The target is an ionisation energy of 6.47 eV, within 0.09 eV. There are 10 films with (11-20) faces to choose from. Candidates are calculated one by one, using HSE06 in the unnamed plane-wave code. The crystal structures were relaxed beforehand with r2SCAN.

We start from known values. Earlier calculations give the band gap of all candidates, listed here.

```
candidate	crystal structure	film	band gap (eV)
CsCrS2(11-20)	R-3m	7.3 Å	1.553
Ga2InB2Sb5(11-20)	R3m	4.1 Å	1.643
CaRu2O6(11-20)	P-31m	10.4 Å	0.523
Zr2TaSiC4(11-20)	P3m1	6.8 Å	0.444
Ga2In3As3P2(11-20)	R3m	8.2 Å	1.810
MgZn2Cd2Te5(11-20)	R3m	6.7 Å	2.514
AlInP2(11-20)	R3m	6.0 Å	1.347
MgMoN2(11-20)	P6_3/mmc	7.2 Å	0.765
Al3GaP2N2(11-20)	P3m1	3.5 Å	3.584
BaHfAs2(11-20)	R-3m	4.0 Å	1.625
```

For films with (11-20) faces, earlier results link two properties. When the band gap is larger, the ionisation energy is mostly higher. The search follows this trend.

First comes Zr2TaSiC4(11-20). Its result is 3.51 eV. The result is below the target. A crystal with a larger band gap is needed. MgZn2Cd2Te5(11-20) has a band gap of 2.514 eV, and it gives 5.83 eV. The value falls short. So the search moves to a larger band gap. Next is Al3GaP2N2(11-20), with 3.584 eV. It yields 6.41 eV. That is close enough to 6.47 eV. So this crystal is the answer. It took three runs.